We look for a crystal with a defect formation energy of 2.180 eV, allowing 0.100 eV, among 8 zinc vacancies. One candidate at a time is calculated with MACE-MPA-0 in MACE.

Previous calculations provide the outward shift of the neighbours of each candidate. They are listed in the table below.

```
candidate    crystal structure                                      defect  mean outward shift of neighbours (Å)
ZnCo2S4                 spinel                Zn vacancy, cell of 27 atoms                                  0.01
HfZn2              cubic Laves                Zn vacancy, cell of 23 atoms                                 −0.10
Zn4Cd3HgSe8                R3m  Zn vacancy (site 2 of 2), cell of 31 atoms                                 −0.07
Zn4GeSnO8                F-43m                Zn vacancy, cell of 27 atoms                                  0.11
Mg2Zn5O7                   R3m  Zn vacancy (site 3 of 5), cell of 41 atoms                                  0.20
MgZn7O8                   P3m1  Zn vacancy (site 5 of 7), cell of 47 atoms                                  0.24
Zn3Cd2S5                   R3m  Zn vacancy (site 2 of 3), cell of 29 atoms                                  0.08
Zn4SiSnO8                  I-4                Zn vacancy, cell of 27 atoms                                  0.11
```

Within zinc vacancies, the defect formation energy has mostly been higher where the outward shift of the neighbours is larger, according to earlier results. This rule, limited to zinc vacancies, steers the choice of candidates.

1. We begin with the Zn vacancy in Zn4GeSnO8. Its defect formation energy comes out as 4.790 eV.
2. Because this is too high, we try the Zn vacancy in HfZn2, which has a smaller outward shift of the neighbours (−0.10 Å), and obtain 1.758 eV.
3. A linear estimate from the last two results places the target near an outward shift of the neighbours of −0.07 Å. The closest remaining candidate is the Zn vacancy in Zn4Cd3HgSe8, at −0.07 Å. It gives 2.199 eV.

With this result the search is complete, and this is the crystal that was looked for.